The volume per atom of Co2IrRu (C2/m) is to be brought to 12.574 Å³, with a tolerance of 0.010 Å³, by varying the strain along [010] under uniaxial stress. All values are obtained from PBE calculations in VASP 6.6.1. It is assumed that runs are possible at -1.6, -0.8, 0, +0.8 and +1.6 % and at no other settings.

The search is begun at +0.8 %, where 12.678 Å³ is found. The next setting is fixed by the observation that stretching a crystal usually gives it more volume. As the present value is too high, the run is made at 0 %. It gives 12.624 Å³.

The linear estimate from the last two runs is about -0.74 %. Since -0.8 % is the nearest available setting, it is chosen, and it gives 12.572 Å³. This value is accepted, as it lies within the tolerance of the target.